### Finding the biaxial strain in the (111) plane that gives Cs (bcc) a target in-plane stress

Problem: find the biaxial strain in the (111) plane for which the in-plane stress of Cs (bcc) is 0.10 GPa, within 0.01 GPa. Method: calculations with PBEsol, carried out in GPAW 26.7.0. Calculations can only be carried out at the following settings: -3, -1.5, +1.5 and +3 %.

The search begins with a run at -1.5 %, which gives -0.05 GPa. It is known that more stretching needs more tensile stress. Since the value so far is too low, this points the search toward +1.5 %, and that setting gives 0.04 GPa.

A straight line through the last two runs reaches the target at about +3.5 %. The nearest available setting is +3 %, which gives 0.09 GPa. The search is therefore complete after three runs, with the result within the tolerance.